The minimum direct gap of SrS (rock salt) is to be brought to 2.76 eV, within 0.01 eV, by choosing the shear strain between [001] and [110]. Each run is a PBEsol calculation in VASP. We may carry out runs at 0, +1.5, +3 and +4.5 % and at no intermediate or additional settings.

At +1.5 % the result is 2.73 eV. Too low, but the direction cannot be judged from one point. A second run at +4.5 % gives 2.67 eV. A linear estimate from the last two runs puts the target near 0.0 %. We take the closest setting, 0 %, and obtain 2.76 eV. This is within the tolerance of the target, so the search ends here.